Setting the isotopically pure lattice thermal conductivity at 300 K of Li2O (antifluorite) by adjusting the pressure

The target is an isotopically pure lattice thermal conductivity at 300 K of 42.31 W/(m K) for Li2O (antifluorite), with a tolerance of 1.00 W/(m K), and the setting to be varied is the pressure. The calculations are done with PBEsol in VASP 6.6.1. Runs can be carried out only at 0, 3, 6 and 9 GPa, so the answer has to be found among these settings.

The search begins at 0 GPa, where the result is 21.95 W/(m K). With the first run at an extreme setting and its value too low, all remaining choices lay on one side. Of these, 3 GPa was taken next. Its result was 28.29 W/(m K). A straight line through the last two results reaches the target at about 9.6 GPa. The nearest available setting is 9 GPa, which gives 42.00 W/(m K). This is within the tolerance, and the search ends here after three runs.